The task is to find, among 8 crystals that contain lithium, a crystal whose band gap is 1.61 eV within 0.10 eV. I run PBE in VASP 6.6.1 for one candidate after another. Before starting, I list the mean nearest-neighbour distance of the candidates, which earlier calculations have already provided.

```
candidate    structure  mean nearest-neighbour distance (Å)
LiGaAs2O7           C2                                 1.76
Li2InTl          F-43m                                 3.04
LiFe3Co3Si4        R3m                                 2.35
CaLi2PbO4        I-42m                                 2.07
LiNbO3            P4mm                                 1.93
BaLiBiTeO6       F-43m                                 2.14
Li8TiGeO8         Amm2                                 1.88
LiY3Ag2Pd2        R-3m                                 2.84
```

To pick candidates, I rely on what earlier results show for crystals that contain lithium: those with a larger mean nearest-neighbour distance mostly have a smaller band gap.

1. The first candidate is LiGaAs2O7, and its band gap comes out as 2.53 eV.
2. I need a lower value, so I go to a crystal with a larger mean nearest-neighbour distance. For CaLi2PbO4, with 2.07 Å, I get 1.51 eV.

It matches the target of 1.61 eV within the tolerance, so this is the crystal I was looking for.